Adjusting the strain along [010] under uniaxial stress until Ge2N2O (Imm2) has the required minimum direct gap

I looked for the strain along [010] under uniaxial stress at which the minimum direct gap of Ge2N2O (Imm2) hits 2.706 eV (tolerance 0.020 eV), using PBE in Quantum ESPRESSO 7.5. Runs are only available at -3, -1.5, 0, +1.5 and +3 %.

Starting at 0 %: 2.847 eV.

That is too high, and one run doesn't tell which way to go, so I tried +1.5 %: 2.720 eV. That meets the target of 2.706 eV within the tolerance, so no further runs are needed.